The aim was to find which of 11 crystals that contain gallium had a band gap of 3.18 eV, within 0.06 eV. The band gap was calculated for one candidate at a time with HSE06@PBE in GPAW. The geometries came from an earlier relaxation with PBE+D3(BJ). The mean atomic mass of each candidate was already known and is listed below.

```
candidate            mean atomic mass (u)
Ga7InTe8 (P3m1)                     101.5
AlGaIn2Te2Se2 (Pm)                   92.4
GaAgBr4 (C2/m)                       82.9
ZnGa2S4 (P-42m)                      47.6
GaIn5Se5S (P3m1)                     89.2
Ga4GeSe8 (C2/m)                      75.6
AlGaIn2Te4 (P3m1)                   104.6
GaSBr (Pmmn)                         60.6
Ga2SeS (P6_3mc)                      62.6
Ga8TeSe7 (P3m1)                      77.4
Al2Ga4Tl6Se9S3 (Cm)                  98.6
```

The choice of candidates followed a trend seen in earlier results for crystals that contain gallium: where the mean atomic mass was higher, the band gap was mostly smaller.

1. The first candidate was AlGaIn2Te4, with a calculated band gap of 0.93 eV.
2. The result lay below the target. The next candidate, GaSBr, had a lower mean atomic mass (60.6 u) and gave 2.24 eV.
3. Since the value fell short of the target, ZnGa2S4 was chosen for its lower mean atomic mass of 47.6 u. Its result was 3.15 eV.

This was the crystal sought, and the search for 3.18 eV ended after three runs.